Using GLLB-SC in GPAW 26.7.0, we look for the thickness of a hydrogen-capped film with (11-20) faces at which SiC (wurtzite) has a minimum direct gap of 5.0 eV, give or take 0.1 eV. Before these calculations, the structures had been relaxed with PBEsol. Only the settings 6.2, 7.7, 9.2 and 10.8 Å can be used for runs.

At 6.2 Å, the first calculation gives 5.4 eV.

The first run used the setting at one end of the available range, and its result was too high. That leaves only the settings on one side, so the workflow moves on to 7.7 Å, which gives 5.0 eV. This meets the target within the tolerance, and the search is complete after two runs.